**The bulk modulus across crystals that contain lead: a search for a set value**

This search looks for a crystal with a bulk modulus of 49.47 GPa, within 3.00 GPa, among 16 crystals that contain lead. Each candidate is calculated separately with MACE-MPA-0 as implemented in MACE 0.3.16. The table below lists the mean nearest-neighbour distance of each candidate, taken from earlier calculations.

| candidate | structure | mean nearest-neighbour distance (Å) |
|---|---|---|
| Cs4GePb3Br12 | Im-3m | 3.174 |
| AgAuPb4 | I422 | 3.078 |
| GePb5C4 | R3m | 2.351 |
| SiPb3 | R3m | 2.776 |
| Ti4Pt4SnPb3 | P-43m | 2.715 |
| ZnPdRuPb | P4mm | 2.736 |
| Ge7Pb | I-42m | 2.512 |
| MgPbS2 | R-3m | 2.751 |
| Si11Pb | P3m1 | 2.391 |
| BaZn3Pb2O6 | C2 | 2.108 |
| Ce2CdPt2Pb | Cm | 2.852 |
| Si3Pb | P-4m2 | 2.475 |
| NaPbO2 | P4/mmm | 2.305 |
| GePb2C | Pmn2_1 | 2.412 |
| MnCo3Ge3Pb | R3 | 2.431 |
| GeSnPb2Se4 | P4/mmm | 3.033 |

Earlier results show that for crystals that contain lead the bulk modulus is mostly lower when the mean nearest-neighbour distance is larger. The choice of candidates follows this trend.

1. For the first candidate, AgAuPb4, the bulk modulus comes out as 45.68 GPa.
2. Since the value falls short of the target, the search moves to a smaller mean nearest-neighbour distance and takes Ce2CdPt2Pb (2.852 Å). Its result is 63.59 GPa.
3. A straight line through the last two results places the target at a mean nearest-neighbour distance of about 3.030 Å. Of the remaining candidates, GeSnPb2Se4 comes closest, at 3.033 Å, and gives 47.65 GPa.

This lies within the tolerance, which identifies this crystal as the one sought.